The aim of this search is the pressure that brings the lattice parameter a of InTlBi2 (P3m1) to 4.69 Å within 0.01 Å. All runs use PBEsol in VASP. For this question I am limited to the settings 0, 1.5, 3 and 6 GPa, and I cannot place runs between them.

At 0 GPa I get 4.79 Å. The value so far was too high. Since pressure usually shortens the lattice parameters, I moved to 3 GPa, on the side this points to, and obtained 4.67 Å. With the target bracketed by 0 GPa and 3 GPa, I chose 1.5 GPa between them. The result is 4.73 Å. The results for 1.5 GPa and 3 GPa, two neighbouring settings, bracket the target of 4.69 Å, but both are outside the tolerance, so the search ends without a match. My closest result is 4.67 Å, for 3 GPa. A straight line between the two results meets the target at about 2.5 GPa.